Hunting through crystals of space group P-6m2 for a target elastic constant C12

I had 12 crystals of space group P-6m2 and wanted one with an elastic constant C12 of 126.11 GPa, give or take 4.00 GPa. Using r2SCAN in the unnamed plane-wave code, I calculated the elastic constant C12 for one candidate after another.

I started from earlier calculations, which provide the mean nearest-neighbour distance of every candidate, as listed below.

| candidate | mean nearest-neighbour distance (Å) |
|---|---|
| TaNbP2 | 2.537 |
| WN2 | 1.640 |
| Zr3HfN4 | 2.282 |
| ScAlIn2O6 | 2.001 |
| Mo2SbAs | 2.601 |
| TaCo6W | 2.460 |
| HfTaNb2N4 | 2.207 |
| Nb2AsP | 2.566 |
| Nb2SiC | 2.370 |
| Ta4NbP5 | 2.534 |
| TiAl2Ag | 2.794 |
| VW3N4 | 2.146 |

Among crystals of space group P-6m2, earlier results suggest that a larger mean nearest-neighbour distance mostly goes with a lower elastic constant C12. That gave me a way to choose.

The search opens with TaCo6W, whose elastic constant C12 turns out to be 200.05 GPa.

The result is above the target, so I picked TiAl2Ag, whose mean nearest-neighbour distance is larger at 2.794 Å. It gives 74.17 GPa.

The linear estimate from the last two results is a mean nearest-neighbour distance of about 2.656 Å. Mo2SbAs, with 2.601 Å, is nearest among those left and gives 96.73 GPa.

The value is too low, so the next candidate has a smaller mean nearest-neighbour distance: Ta4NbP5, at 2.534 Å, giving 124.02 GPa.

That meets the target of 126.11 GPa, so this crystal is the one.